## Strain along [1-100] under uniaxial stress as a control on the mean nearest-neighbour distance of GaInSb2 (P3m1)

At which strain along [1-100] under uniaxial stress does the mean nearest-neighbour distance of GaInSb2 (P3m1) reach 2.6847 Å, within 0.0008 Å? I answer this question with calculations using PET-MAD-S 1.6+D3(BJ) in UPET 0.3.1. The available data are limited to the settings -2, -1, 0, +1 and +2 %.

A first calculation at 0 % yields 2.6904 Å.

It is known that stretching a crystal usually moves its atoms apart. With the current value too high, this points me towards -2 %, where the result is 2.6797 Å.

Drawing a straight line through the two most recent points, I expect the target at about -1.1 %. The nearest setting I can use is -1 %, giving 2.6849 Å.

This meets the target of 2.6847 Å within the tolerance, which concludes the search.